A crystal with a set substitution energy, sought among point defects in crystals that contain silicon

A search is made among 13 point defects in crystals that contain silicon for a substitution energy of 2.5 eV, within 0.1 eV. One candidate at a time is calculated, with SevenNet-l3i5 in SevenNet. The candidates and their change in volume per atom, taken from earlier calculations:

```json
[
  {"candidate": "SiGe2Sn", "crystal structure": "I-42d", "defect": "As-doped, cell of 32 atoms", "change in volume (%)": 0.4},
  {"candidate": "CePd2Si2", "crystal structure": "I4/mmm", "defect": "Ga-doped, −1.6% biaxial strain in the (001) plane, cell of 25 atoms", "change in volume (%)": 0.6},
  {"candidate": "NbSiC2", "crystal structure": "P3m1", "defect": "In-doped, cell of 36 atoms", "change in volume (%)": 1.1},
  {"candidate": "PdPtSi2", "crystal structure": "Pmn2_1", "defect": "Ni-doped, cell of 32 atoms", "change in volume (%)": -1.2},
  {"candidate": "ZrHfSi2O8", "crystal structure": "I-4", "defect": "Cl-doped, cell of 24 atoms", "change in volume (%)": 4.7},
  {"candidate": "Si6Ge3Sn2C", "crystal structure": "P1", "defect": "As-doped, cell of 48 atoms", "change in volume (%)": 0.0},
  {"candidate": "Cu2HgSiTe4", "crystal structure": "I-42m", "defect": "Sb-doped, cell of 40 atoms", "change in volume (%)": 1.7},
  {"candidate": "Ge2SiN4", "crystal structure": "I-42d", "defect": "Sb-doped, cell of 28 atoms", "change in volume (%)": 3.3},
  {"candidate": "Si4SnC5", "crystal structure": "P3m1", "defect": "Ge-doped, cell of 40 atoms", "change in volume (%)": -1.7},
  {"candidate": "Si2GeN4", "crystal structure": "Imma", "defect": "S-doped, cell of 28 atoms", "change in volume (%)": 5.1},
  {"candidate": "Si6Ge5C", "crystal structure": "P3m1", "defect": "V-doped, cell of 36 atoms", "change in volume (%)": 0.0},
  {"candidate": "Si5SnC6", "crystal structure": "P3m1", "defect": "In-doped, cell of 48 atoms", "change in volume (%)": -0.1},
  {"candidate": "TaSi5C6", "crystal structure": "P3m1", "defect": "Ga-doped, cell of 48 atoms", "change in volume (%)": 0.9}
]
```

Earlier results for point defects in crystals that contain silicon show that those with a larger change in volume per atom mostly have a higher substitution energy. This was used to guide the choice.

First candidate: Cl-doped ZrHfSi2O8. Result: 4.4 eV. Above target, so the next candidate has a smaller change in volume per atom: Sb-doped Cu2HgSiTe4 at 1.7 %, giving 0.3 eV. A straight line through the last two points meets the target at a change in volume per atom of about 3.3 %. Sb-doped Ge2SiN4 is taken as nearest, at 3.3 %, and gives 2.5 eV. This crystal meets the target. The search was completed in three runs.